### Finding the biaxial strain in the (110) plane that gives BP (zinc blende) a chosen density

The biaxial strain in the (110) plane is varied for BP (zinc blende). The aim is a density of 2.98 g/cm³, with a tolerance of 0.01 g/cm³. UPET computes each run with PET-OMAD-S. We can run the calculation at -0.75, 0, +0.75 and +1.5 %, and at no other setting.

The search begins at 0 %. This gives 3.01 g/cm³.

The value so far is too high. We know that stretching a crystal usually lowers its density. The next setting is therefore +1.5 %. It gives 2.93 g/cm³.

A straight line through the last two runs reaches the target at about +0.56 %. The nearest available setting is +0.75 %. It gives 2.97 g/cm³.

This is close enough. The search is complete after three runs.